Searching crystals of space group Pm-3m for a wanted maximum zone-centre phonon frequency without LO shift

The task is to find a crystal among 12 crystals of space group Pm-3m whose maximum zone-centre phonon frequency without LO shift is 466.14 cm⁻¹. A deviation of 20.00 cm⁻¹ is allowed. We calculate one candidate after another with PET-MAD-S 1.6 in UPET. We already have the mean atomic mass of each candidate. The table shows these values.

\begin{tabular}{lr}
\hline
candidate & mean atomic mass (u) \\
\hline
V4N & 43.6 \\
Ca3GeSe4 & 63.6 \\
Ca3PI3 & 76.0 \\
Ti3TaC4 & 46.6 \\
Ta3WC4 & 96.8 \\
Y4PSe3 & 77.9 \\
Sc3AgN & 51.3 \\
Ti3AlGe & 48.6 \\
Y3CdN & 78.6 \\
Sc3InC & 52.3 \\
Sr3SnO & 79.5 \\
La4SbAs3 & 112.8 \\
\hline
\end{tabular}

Among crystals of space group Pm-3m, a higher mean atomic mass mostly goes with a lower maximum zone-centre phonon frequency without LO shift. This is known from earlier results. It guides the choice of candidates. We start with Sr3SnO. The result is 256.19 cm⁻¹. The last result is too low. We therefore try Sc3InC, whose mean atomic mass of 52.3 u is lower. This gives 459.23 cm⁻¹. This is the crystal we were looking for. The search stops here.